Search over biaxial strain in the (001) plane for Al2CuRh (P4/mmm). Goal: Fermi velocity 6.8 ×10⁵ m/s ± 0.1 ×10⁵ m/s. Each run uses WC in FLEUR. Geometry relaxation was done separately, with PBEsol. Runs are available only at -2, -1, 0, +1 and +2 %.

Starting at 0 %, the calculation gives 7.2 ×10⁵ m/s. Too high. With one run the direction is unknown, so a second run is made at −2 %: 7.5 ×10⁵ m/s. A straight line through the last two runs reaches the target at about +2.7 %. The nearest available setting, +2 %, gives 6.2 ×10⁵ m/s. The target lies between the results at 0 % and +2 %. Next run at +1 %, between the two: 6.7 ×10⁵ m/s. This is within tolerance. The search ends.